Using LDA in ABINIT, I looked for the pressure that brings the minimum direct gap of K3LiO2 (Pn-3m) to 1.96 eV, to within 0.03 eV. The relaxation of the structures was done separately, with r2SCAN, before these calculations. Keep in mind that we can run it at 0, 4, 8, 12 and 16 GPa, and at no other setting.

I started at 0 GPa, which gave 1.55 eV. Next comes 4 GPa, with a result of 1.77 eV. The reason for this choice is that the first run, at an end of the available settings, gave a value that was too low, which leaves only one side open.

The linear estimate from the two latest runs is about 7.5 GPa. At 8 GPa, the nearest setting available, the result was 1.94 eV. That meets the target within the tolerance, so there was no need to go further. In all, the search used three runs.